The share of Hf replaced by Ti at which Hf3Si2 (P4/mbm) attains a specified volume per atom

For Hf3Si2 (P4/mbm), the question is which share of Hf replaced by Ti yields a volume per atom of 14.79 Å³, within 0.10 Å³. The answer is sought through SOGGA calculations performed with VASP 6.6.1. Calculations are available only at the following settings: 0, 16.7, 50, 83.3 and 100 %.

A first calculation is made at 83.3 %, with the result 15.15 Å³.

The value exceeds the target, and one run alone does not indicate the direction of change. A second run at 100 % yields 14.73 Å³.

This lies within the tolerance, and the search ends here.